Searching crystals that contain gallium for a target band gap

The task is to find which of 11 crystals that contain gallium has a band gap of 2.107 eV, to within 0.100 eV. We work through the candidates one by one. The calculations use AM05 in SIESTA. The crystal structures were relaxed with PBE before these calculations. The table below gives the known mean atomic mass of every candidate.

```
candidate,structure,mean atomic mass (u)
AlGa2In3N6,Cm,49.58
Ga2BiP,R3m,94.85
Ga3AlAs4,Cm,66.98
Sc3AlGa2N6,P3m1,32.11
Ga2O3,Ia-3,37.49
AlGaO3,R3,28.94
YAl2GaO6,R32,30.86
Ga2Cu9Au,P3m1,75.69
GaPd3Pb2,R-3m,133.90
Al2Ga2AsPN2,Pm,40.91
ScGaAu,P6_3mc,103.88
```

For crystals that contain gallium, earlier results show that the mean atomic mass and the band gap mostly move in opposite ways. So a higher mean atomic mass points to a smaller band gap. I chose candidates with this in mind.

1. For Ga3AlAs4, the first candidate, we get 0.506 eV.
2. The value is too low, so the next crystal needs a lower mean atomic mass. We try AlGaO3 (28.94 u) and get 3.522 eV.
3. A linear estimate from the last two results gives a mean atomic mass of about 46.79 u. AlGa2In3N6 is the closest of the remaining candidates, with 49.58 u. It gives 0.609 eV.
4. We draw a straight line through the last two results. It meets the target at a mean atomic mass of about 38.97 u. The nearest remaining crystal is Ga2O3 (37.49 u). Its result is 2.169 eV.

That matches the target of 2.107 eV within the tolerance. The search ends with this crystal.